# Selecting from films that contain indium by surface energy

This search covers 15 films that contain indium, and the aim is a surface energy of 0.29 J/m² within 0.07 J/m². Candidates are calculated one by one with PET-OMAD-S in UPET.

Earlier calculations give the mean nearest-neighbour distance of each candidate, as listed below.

```
candidate        crystal structure    film  mean nearest-neighbour distance (Å)
NaInPtPb(110)                F-43m   9.7 Å                               2.8641
GaInBiAs(11-20)                R3m  11.0 Å                               2.5656
YScInN3(11-20)                P3m1   8.4 Å                               2.1823
AlGaInAs3(010)                Imm2   8.2 Å                               2.4796
Al2In3P5(100)                I-4m2   8.1 Å                               2.4331
AlIn4P5(100)                   I-4   9.3 Å                               2.4721
In2S3(0001)                   R-3c  11.9 Å                               2.5597
In3Sb2As(11-20)               P3m1   4.5 Å                               2.6983
In3SbP2(11-20)                P3m1   8.6 Å                               2.5793
In2PN(11-20)                   R3m   7.6 Å                               2.2152
AlInSbP(11-20)                P3m1   6.5 Å                               2.4602
InCuSeS(11-20)                P3m1   6.0 Å                               2.3560
Al3InP4(11-20)                P3m1   4.0 Å                               2.3301
Sc3In2N5(100)                 C2/m  18.4 Å                               2.1905
In4SbAsP2(010)                  Cm   8.7 Å                               2.5782
```

For films that contain indium, earlier results point to a link: a larger mean nearest-neighbour distance usually comes with a lower surface energy. The search uses this as a guide.

A first calculation, for In3SbP2(11-20), yields a surface energy of 0.50 J/m². Since the result is above the target, the next candidate has a larger mean nearest-neighbour distance. The choice is In3Sb2As(11-20) (2.6983 Å), which gives 0.38 J/m². Drawing a straight line through the two latest results gives a mean nearest-neighbour distance of about 2.7876 Å. Among the remaining crystals, NaInPtPb(110) (2.8641 Å) is nearest, with a result of 0.28 J/m². With this result, the crystal sought has been found.